The aim is to establish the biaxial strain in the (0001) plane for which the in-plane stress of ScGaIn2O6 (R3) lies within 0.70 GPa of −6.43 GPa. To this end, runs at several settings were made with PBE in VASP 6.6.1. The available settings are restricted to -2, -1, +1 and +2 %, and no intermediate values can be computed.

The search begins at −1 %, where the value obtained is −3.35 GPa.
The value obtained so far is too high. Since more stretching needs more tensile stress, the next run is made at −2 %, which gives −6.85 GPa.
The result is thus close enough to the target, and the search is complete after two runs.